Among 11 crystals of space group P-3m1, one is sought whose transverse speed of sound equals 2.013 km/s to within 0.100 km/s. Calculations with PBEsol in Quantum ESPRESSO 7.5 are made for a single candidate at a time. The mean atomic mass is already known for every candidate and is listed below.

```
candidate,mean atomic mass (u)
Cs2RbCl3,76.3
AlGa2N3,34.7
Sc3Au2Pt,120.6
Sr2CaO3,43.9
Al3Rh2Ru,64.6
Mg3P2,27.0
GeSn,95.7
CaAl2C2,23.6
CaMg2N2,23.3
BaSr2O3,60.1
YSc2N3,36.8
```

Earlier results for crystals of space group P-3m1 show that those with a higher mean atomic mass mostly have a lower transverse speed of sound, and this guides the choice of candidates.

AlGa2N3 is taken first, and its transverse speed of sound is 5.161 km/s. With the value above the target, a candidate with a higher mean atomic mass is needed, and GeSn (95.7 u) gives 1.962 km/s. This crystal is therefore the one being looked for.